This section describes a search for the strain along [11-20] under uniaxial stress that brings the mean nearest-neighbour distance of Ni3S2 (R32) to 2.208 Å, with a tolerance of 0.001 Å. All runs use WC in SIESTA. Only the settings -2.4, -1.6, -0.8 and 0 % are available for runs.

The initial setting is 0 %, for which the calculation gives 2.217 Å. The value obtained so far is too high. Since stretching a crystal usually moves its atoms apart, the next run is made with -1.6 %, which gives 2.204 Å. The last two runs are joined by a straight line, which meets the target at roughly -1.11 %. A run at -0.8 %, the nearest available setting, yields 2.210 Å. No setting meets the tolerance. The target of 2.208 Å lies between the results for the neighbouring settings -1.6 % and -0.8 %, but neither result is close enough. The closest is -0.8 %, with 2.210 Å. A straight line between the two results reaches the target at about -1.07 %.